To find the crystal among 14 crystals that contain selenium whose band gap is 1.318 eV, within 0.060 eV, the candidates were calculated one by one with FLEUR at the PBE level. For the structures, I used geometries that had been relaxed earlier with LDA.

Since the mean atomic mass is already available for every candidate, it is given in the following table.

```
candidate	mean atomic mass (u)
Hg6SeS5 (P3m1)	120.23
SnPbSeS (P4/mmm)	109.24
LiInSe2 (I4/mcm)	69.93
NaNbSeS (P-6m2)	56.73
Zn2SeS (P-4m2)	60.45
FeRuSe4 (P2/m)	78.80
ZnCdSe2 (P-4m2)	83.93
CdPbSeS (I-4m2)	107.66
NaMoSe3 (cubic perovskite)	71.17
Mg2Zn3CdSe6 (P31m)	69.25
SnPbTeSe (P4/mmm)	133.12
Pb3TeSeS (P3m1)	143.37
SnSe (rock salt)	98.84
MgPbSe2 (P3m1)	97.36
```

Among crystals that contain selenium, previous results suggest that when the mean atomic mass is higher, the band gap is mostly smaller, so this relation was used to select candidates.

The first calculation was done for MgPbSe2, and the result is 0.947 eV. The value is below the target, so the search moves to a candidate with a lower mean atomic mass. This is ZnCdSe2, whose mean atomic mass is 83.93 u, and it gives 0.970 eV. This is too low, so the next candidate should have a lower mean atomic mass: Mg2Zn3CdSe6, with a mean atomic mass of 69.25 u, which gives 1.580 eV. From a linear estimate based on the last two results, the target lies at a mean atomic mass of about 75.56 u. I therefore chose FeRuSe4, the nearest remaining candidate with 78.80 u, which gives 0.408 eV. A linear estimate from the last two results places the target near a mean atomic mass of 71.38 u. Among the candidates left, NaMoSe3 is closest at 71.17 u, and its result is 0.000 eV. Contrary to the rule of thumb, the result for NaMoSe3 went away from the target, showing that the mean atomic mass is not all that counts, and so the search carries on. Since the result is too low, I chose a crystal with a lower mean atomic mass next, namely LiInSe2 (69.93 u), and it gives 1.310 eV. This value is sufficiently close to the target, so this crystal is the one the search was aiming for.